## Identifying a crystal among crystals that contain sulfur with a required minimum direct gap

The aim is to find, among 12 crystals that contain sulfur, a crystal whose minimum direct gap is 0.20 eV to within 0.05 eV. Candidates are calculated one after another using r2SCAN+D3(BJ) in VASP. For each candidate, the mean nearest-neighbour distance has already been calculated. These values are as follows.

```json
[
  {"candidate": "Bi4Te3S3 (C2/m)", "mean nearest-neighbour distance (Å)": 2.851},
  {"candidate": "SiS2 (P2_1/c)", "mean nearest-neighbour distance (Å)": 2.126},
  {"candidate": "HfSnSe2S2 (P-3m1)", "mean nearest-neighbour distance (Å)": 2.617},
  {"candidate": "ZrHfSe2S2 (P3m1)", "mean nearest-neighbour distance (Å)": 2.591},
  {"candidate": "In4Se3S (C2/m)", "mean nearest-neighbour distance (Å)": 2.600},
  {"candidate": "In6Se5S (Cm)", "mean nearest-neighbour distance (Å)": 2.614},
  {"candidate": "SiSnSe3S (P3m1)", "mean nearest-neighbour distance (Å)": 2.548},
  {"candidate": "SnSeS (P6_3mc)", "mean nearest-neighbour distance (Å)": 2.628},
  {"candidate": "InSb2S4Cl (C2/m)", "mean nearest-neighbour distance (Å)": 2.535},
  {"candidate": "Mg3HgSe2S2 (Cmm2)", "mean nearest-neighbour distance (Å)": 2.488},
  {"candidate": "SnSeS (P2_1/m)", "mean nearest-neighbour distance (Å)": 2.616},
  {"candidate": "In4Se3S3 (P2/m)", "mean nearest-neighbour distance (Å)": 2.615}
]
```

The selection is guided by a trend seen in earlier results for crystals that contain sulfur: those with a larger mean nearest-neighbour distance tend to have a smaller minimum direct gap.

The first result, for SnSeS (P6_3mc), is 1.38 eV.

The result is too high, so a crystal with a larger mean nearest-neighbour distance is taken next: Bi4Te3S3, with a mean nearest-neighbour distance of 2.851 Å. It gives 0.18 eV.

Since the value is sufficiently close to the target of 0.20 eV, this is the crystal that was being looked for. The search required two runs.